At what biaxial strain in the (100) plane does the effective hole mass of W2SeS3 (Cm) come to 0.606 mₑ, within 0.007 mₑ? Calculations with r2SCAN+D3(BJ) in VASP 6.6.1 will settle this. It is worth stating the constraint explicitly: the only settings available for runs are -1.2, 0, +1.2 and +2.4 %.

We begin at 0 % and obtain 0.693 mₑ. The result lies above the target, and one run alone does not tell us the direction. At -1.2 % we get 0.749 mₑ. Treating the last two runs as lying on a straight line, the target falls at about +1.9 %. At +2.4 %, the nearest available setting, we find 0.606 mₑ. This result is within the tolerance, so the search is finished.